The strain along [0001] under uniaxial stress that brings the density of MoSe2 (P6_3/mmc) to 7.412 g/cm³ ± 0.009 g/cm³ is sought, using PET-OMAD-S+D3(BJ) in UPET. The available settings are limited to -1, 0, +1 and +2 %. No other values can be run.

The first run, at 0 %, gives 7.530 g/cm³.

The current value is too high, and stretching a crystal usually lowers its density. The search therefore moves to +1 %. The result there is 7.471 g/cm³.

The last two runs, joined by a straight line, meet the target at roughly +2.0 %. The next run is at +2 %: 7.409 g/cm³.

The target is met within the tolerance, which ends the search.

All runs are collected in the following table in the order of execution.

```
strain (%)	density (g/cm³)
0	7.530
1	7.471
2	7.409
```